Using the unnamed code with PBEsol, we search for the strain along [100] under uniaxial stress giving ZrHfTi2O8 (Cmm2) a maximum zone-centre phonon frequency without LO shift of 780.6 cm⁻¹, within 0.9 cm⁻¹. We can run at -1, -0.5, 0, +0.5 and +1 % only.

We start at 0 % and obtain 788.4 cm⁻¹. Too high so far. To find the right direction, a second run at -1 % is made, giving 800.2 cm⁻¹.

Next, a linear estimate: about +0.66 %. The nearest available setting is +0.5 %, and it gives 783.4 cm⁻¹. The step went the right way but not far enough, so we go on to +1 %. It gives 778.9 cm⁻¹. No setting reaches the target. +0.5 % and +1 % are neighbours, and 780.6 cm⁻¹ lies between their results, yet neither falls within the tolerance. The closest is +1 %, with 778.9 cm⁻¹, and a straight line between the two results meets the target at about +0.81 %.